Which of 10 crystals of three elements has a band gap of 0.85 eV, within 0.05 eV? The band gap is calculated with PBEsol+D3(BJ) in GPAW for one candidate at a time. The geometries come from an earlier relaxation with r2SCAN.

The candidates and their known mean atomic masses are as follows.

<table>
<tr><th>candidate</th><th>mean atomic mass (u)</th></tr>
<tr><td>ZnGeP2 (I-42d)</td><td>49.99</td></tr>
<tr><td>MgGaAu2 (P6_3/mmc)</td><td>121.99</td></tr>
<tr><td>SrAg2Ge2 (I4/mmm)</td><td>89.72</td></tr>
<tr><td>Ga2InSb3 (I-4m2)</td><td>103.26</td></tr>
<tr><td>Bi3As5Te6 (Pm)</td><td>126.22</td></tr>
<tr><td>Cd3HgTe4 (P-43m)</td><td>131.03</td></tr>
<tr><td>Zn2TeSe (P3m1)</td><td>84.33</td></tr>
<tr><td>NaSbS2 (C2/c)</td><td>52.22</td></tr>
<tr><td>Rb2SnI6 (P2_1/c)</td><td>116.78</td></tr>
<tr><td>GaAlN2 (I-42d)</td><td>31.18</td></tr>
</table>

Earlier results for crystals of three elements show that those with a higher mean atomic mass mostly have a smaller band gap. This relation guides the choice among the candidates.

The calculation for the first candidate, Bi3As5Te6, yields 0.00 eV. To raise the value, a crystal with a lower mean atomic mass is needed. Zn2TeSe, with 84.33 u, gives 0.43 eV. A straight line through the last two results suggests a mean atomic mass near 43.41 u. ZnGeP2, at 49.99 u, is the nearest remaining candidate and yields 1.17 eV. Too high a result calls for a higher mean atomic mass. The choice falls on NaSbS2, whose mean atomic mass is 52.22 u, and it gives 0.83 eV. The value matches 0.85 eV within the tolerance, so this is the crystal sought.